Goal: among 15 crystals of three elements, find one whose mean nearest-neighbour distance is 2.642 Å within 0.050 Å. Method: SevenNet-l3i5 calculations in SevenNet, one candidate after another.

The following table shows each candidate with its known mean atomic mass.

\begin{tabular}{lrr}
\hline
candidate & structure & mean atomic mass (u) \\
\hline
Co2RuMo & P4/mmm & 79 \\
ZrMoSi4 & P2 & 50 \\
KBiF4 & Cmmm & 54 \\
Sc5InN6 & Cmmm & 35 \\
B3AsO6 & C2 & 20 \\
ZrIr3B2 & P6/mmm & 115 \\
Ga2AsP & Pm & 61 \\
Al5GaP6 & P3m1 & 33 \\
SiGeO4 & F-43m & 27 \\
LaScO3 & cubic perovskite & 46 \\
CsRbGa6 & Cm & 80 \\
NiRhAs & P4/nmm & 79 \\
SrGaGe & P-6m2 & 77 \\
La2Se2O & Pnma & 90 \\
CuAu2Sn3 & P-3m1 & 136 \\
\hline
\end{tabular}

To decide which candidate to try, we use what is known about crystals of three elements. Earlier results show that those with a higher mean atomic mass mostly have a larger mean nearest-neighbour distance.

First, NiRhAs is calculated. The result is a mean nearest-neighbour distance of 2.396 Å.

This is too low, so the next candidate should have a higher mean atomic mass. We take La2Se2O, whose mean atomic mass is 90 u. It gives 2.629 Å.

No further crystals need to be checked, because this result is within the tolerance. This crystal is the one that was looked for.